# Finding the biaxial strain in the (0001) plane that gives K2NaCl3 (P-3m1) a chosen volume per atom

The goal here is to find the biaxial strain in the (0001) plane at which K2NaCl3 (P-3m1) has a volume per atom of 29.5 Å³, within 0.1 Å³. We answer this with PBE, using VASP 6.6.1. Keep in mind that the settings are fixed in advance. Only -2.4, -1.2, 0, +1.2 and +2.4 % can be used.

A first calculation at 0 % yields 29.1 Å³. To correct a value that is too low, we use the fact that stretching a crystal usually gives it more volume. This leads to +2.4 %, and the run gives 29.9 Å³. From the last two runs, a linear estimate gives about +1.2 %. The run at +1.2 %, the nearest setting available, yields 29.5 Å³. This is within the tolerance, so the search ends after three runs.